The question is which of 9 crystals that contain oxygen has a volume per atom of 10.09 Å³, to within 0.20 Å³. To answer it, we calculate the volume per atom candidate by candidate, using PBE in GPAW. Here is the mean atomic mass of each candidate, which is already known:

```
candidate  structure  mean atomic mass (u)
Ba2MnCrO6      P-3m1                 47.76
SiCO4            I-4                 17.35
CuSnO2          I4mm                 53.56
SiGe2SnO8        P-1                 35.00
ZrHf2GeO8       Pmm2                 54.07
Y2AlInO6          R3                 41.56
Ba2NbBiO6     P4/mmm                 67.25
Ge3SnO8         Cmmm                 38.72
CaTi2PbO6      I-42m                 43.90
```

Here is a helpful pattern from earlier results: among crystals that contain oxygen, the mean atomic mass and the volume per atom mostly rise together. So we let the mean atomic mass guide our choice.

First we calculate Ba2NbBiO6 and get a volume per atom of 16.17 Å³. The value is above the target. We move to a lower mean atomic mass and pick Ge3SnO8, with 38.72 u, which gives 10.43 Å³. Following a straight line through the two latest results, we want a mean atomic mass near 37.03 u. SiGe2SnO8, with 35.00 u, is the closest one left. It gives 9.97 Å³. So this is the crystal we were looking for, and the search stops here after three runs.